In this example we want to find the strain along [001] under uniaxial stress at which the volume per atom of MgZn4O5 (C2/m) comes to 9.66 Å³, within 0.01 Å³. We answer this with calculations using r2SCAN+D4 in the unnamed code. Only 0, +0.75, +1.5 and +2.25 % are available as settings for the runs, and any answer must be chosen from among them.

To get started, we calculate at 0 % and obtain 9.55 Å³. Since the result so far is too low and since stretching a crystal usually gives it more volume, the sensible next step is +0.75 %. Running it gives 9.59 Å³. If we draw a straight line through the two most recent results, it meets the target near +2.06 %. We therefore run at +2.25 %, the closest available setting, and get 9.66 Å³. That result is close enough to the target, 9.66 Å³, and the search ends after three runs.